At what strain along [0001] under uniaxial stress does the mean nearest-neighbour distance of NiMoP2 (P6_3/mmc) reach 2.302 Å, to within 0.001 Å? We answer this with calculations using LDA in VASP. We can carry out runs at -1.2, 0, +1.2 and +2.4 % and at no other settings.

We begin at 0 % and obtain 2.306 Å.

So far the value is too high. Physics gives a clear hint here: stretching a crystal usually moves its atoms apart. Following that hint, we move to -1.2 % and obtain 2.302 Å.

The search is finished, since this value is close enough to 2.302 Å. It took two runs.